Looking for the biaxial strain in the (0001) plane that puts the band gap of Al2BP3 (P3m1) at 0.494 eV to within 0.030 eV, using PBEsol calculations in VASP. The available settings are limited to -2.4, -1.6, -0.8 and 0 %, and the answer must be sought among these.

We started at −1.6 % and got 0.587 eV. That is too high, and one run doesn't show which way to go, so we tried −2.4 % next. It gives 0.439 eV. So the available settings skip over the target: −2.4 % and −1.6 % are adjacent, their results straddle 0.494 eV, and both are outside the tolerance. Closest is −2.4 % at 0.439 eV. Linear interpolation between them suggests about −2.10 %.